HfSiC2 (P3m1): finding the strain along [0001] under uniaxial stress that gives a chosen minimum direct gap

We seek the strain along [0001] under uniaxial stress at which the minimum direct gap of HfSiC2 (P3m1) comes to 1.336 eV, within 0.020 eV. Each run is a calculation with PBE in SIESTA 5.4.2. The crystal structures had been relaxed beforehand with a different method, PBEsol. Only the settings -2, -1, 0, +1 and +2 % can be computed.

A first calculation at -2 % gives 1.585 eV.

The opening run sat at one end of the range of settings. Its value is too high. This leaves only the settings on one side. The search continues with 0 %, which yields 1.340 eV.

With this result the target is met within the tolerance. In total the search took two runs.